Calculations with r2SCAN, performed in VASP, are used to locate the pressure at which Sc2BeP2S (P-6m2) has a band gap of 0.64 eV, within 0.02 eV. Within this study, a crystal can be computed at 0, 1.5, 3 and 6 GPa only.

A first calculation at 0 GPa yields 0.73 eV. Since the first run already used an extreme setting and its result came out too high, there was no choice about the direction of the next step. That step was 3 GPa, with a result of 0.55 eV. The two latest results, joined by a straight line, suggest about 1.5 GPa. At 1.5 GPa, the closest available value, the calculation gives 0.64 eV. The result falls within the tolerance, which concludes the search.